The question addressed here is which pressure yields a maximum zone-centre phonon frequency without LO shift of 352 cm⁻¹ for Ga4AsP3 (Amm2), within 2 cm⁻¹. It is answered by PBE calculations in the unnamed code. The set of settings for which runs are possible is limited to 0, 1.5, 3 and 6 GPa.

Starting at 0 GPa, the calculation yields 344 cm⁻¹.

A value that was too low was obtained at the extreme setting used first, so that only one side of the range was left to be searched. The calculation with 1.5 GPa gave 352 cm⁻¹. Since the deviation from 352 cm⁻¹ is within the tolerance, this setting was accepted and the search was terminated after two runs.